The task is to find, among 11 crystals of space group Cm, one with a band gap of 1.56 eV ± 0.08 eV. Candidates are calculated one after another with PBE+D3(BJ) in CP2K. Lattice and atomic positions were taken from an earlier relaxation carried out with PBE. The table gives the known mean atomic mass of all candidates.

| candidate | mean atomic mass (u) |
|---|---|
| Ga3InO6 | 42 |
| Al8GaInP10 | 36 |
| Al8GaInSb10 | 81 |
| Sn5SbAs6 | 97 |
| AlGaO3 | 29 |
| Al8GaInAs10 | 57 |
| Al3Ga2As3P2 | 51 |
| Al5GaP6 | 33 |
| Ga5AsP3N | 53 |
| Ga2In3As5 | 86 |
| AlGa5N6 | 38 |

The choice of candidates is guided by a trend seen in earlier results for crystals of space group Cm: where the mean atomic mass is higher, the band gap is mostly smaller. The first candidate is Al8GaInAs10, with a band gap of 1.17 eV. Since the value is too low, the next crystal should have a lower mean atomic mass. The choice is Al3Ga2As3P2, at 51 u, and it yields 1.46 eV. Because the last result falls short of the target, Ga3InO6 is taken next for its lower mean atomic mass of 42 u. Its result is 1.58 eV. The deviation is within the tolerance. The crystal sought has therefore been found after three runs.